### Matching a required mean nearest-neighbour distance of LaTaO4 (Cmc2_1) through the biaxial strain in the (001) plane

For LaTaO4 (Cmc2_1), the biaxial strain in the (001) plane was varied to bring the mean nearest-neighbour distance to 2.0346 Å, within 0.0010 Å. Each run was a PET-OMAD-S+D3(BJ) calculation in UPET. Runs were possible only at the settings 0, +1.2, +2.4 and +3.6 %, so the calculations were limited to these values.

At 0 %, the first calculation gave 2.0250 Å. At this point the value was too low. From physics, stretching a crystal usually moves its atoms apart. Following this, +2.4 % was run next and gave 2.0423 Å. The last two runs, joined by a straight line, pointed to about +1.3 %. Since the nearest available setting was +1.2 %, the run was made there. It gave 2.0341 Å. This met the target of 2.0346 Å within the tolerance, so the search was complete.